Locating a wanted density among crystals of two elements

Here the question is which of 13 crystals of two elements reaches a density of 5.20 g/cm³, within 0.40 g/cm³. We answer it by calculating one candidate after another with PBEsol in Quantum ESPRESSO 7.5.

The following table gives the known mean atomic mass of all candidates.

```
candidate           mean atomic mass (u)
HgTe (zinc blende)                 164.1
CuRu (P4/mmm)                       82.3
OsRe7 (P-6m2)                      186.7
Ru3O (P-31c)                        79.8
NiSi (P6_3/mmc)                     43.4
Li3Ta (Cu3Au type)                  50.4
Al3Mo2 (Fmmm)                       54.6
CdO (rock salt)                     64.2
Cd3N (P-6m2)                        87.8
Cr3Si (Fm-3m)                       46.0
PtRu3 (P-6m2)                      124.6
AlH3 (Pnnm)                          7.5
Al2Ir (P-62m)                       82.1
```

Among crystals of two elements, a higher mean atomic mass mostly goes with a higher density, as earlier results show. The search uses this to pick candidates.

For the first candidate, CuRu, the calculation gives 10.91 g/cm³. That is too high, so the next candidate has a lower mean atomic mass: NiSi, at 43.4 u. It gives 4.81 g/cm³. With this result, the search has found the crystal it looks for.